Among 13 crystals that contain gallium, we look for a maximum instantaneous d-shell moment of 1.99 μB. Anything within 0.05 μB will do. The maximum instantaneous d-shell moment comes from PBEsol+DMFT calculations in w2dynamics 1.1.5 on the bands of Quantum ESPRESSO 7.5, done for one candidate after another. Keep in mind where the structures come from. They were relaxed earlier with PBEsol. The DMFT results are for the paramagnetic state at 600 K. We already know the maximum lasting d-shell moment of every candidate from earlier calculations. Here they are.

```
candidate,max. lasting moment of a d shell (μB)
Mn3Ga (P6_3/mmc),1.48
GaFe6Ge2 (P-62m),1.39
SrTiGaIr (F-43m),0.05
GaCoCuRu (P4mm),0.61
Mn12AlGa3 (Im-3m),1.86
GaCo4Ni3 (P4/mmm),0.86
GaFe2AgTe4 (Aem2),2.72
TiZnGaIr (F-43m),0.03
Sc2GaCo (P4/mmm),0.45
GaFe2AgTe4 (Fmm2),2.77
GaFe2AgTe4 (C2),2.74
MgTiGaIr (F-43m),0.00
GaFe3 (P6_3/mmc),1.48
```

For crystals that contain gallium, past results show a trend. When the maximum lasting d-shell moment is larger, the maximum instantaneous d-shell moment is mostly larger as well. We let this guide the search.

Our first calculation is for GaCoCuRu. It gives 1.53 μB. To bring the value up, the next candidate has a larger maximum lasting d-shell moment: Mn3Ga (1.48 μB). The result is 2.41 μB. A linear estimate from the last two results points to a maximum lasting d-shell moment near 1.06 μB. The closest remaining candidate is GaCo4Ni3, with 0.86 μB. Its result is 1.61 μB. A linear estimate gives a maximum lasting d-shell moment of about 1.15 μB. We choose GaFe6Ge2, whose maximum lasting d-shell moment of 1.39 μB is the closest remaining. The calculation gives 2.15 μB. The search is over, and it found no match. Keep in mind what the rule told us. The wanted maximum lasting d-shell moment lies between 0.86 μB and 1.39 μB. Every untried candidate falls outside this range. For reference, GaFe6Ge2 gave the closest result, 2.15 μB.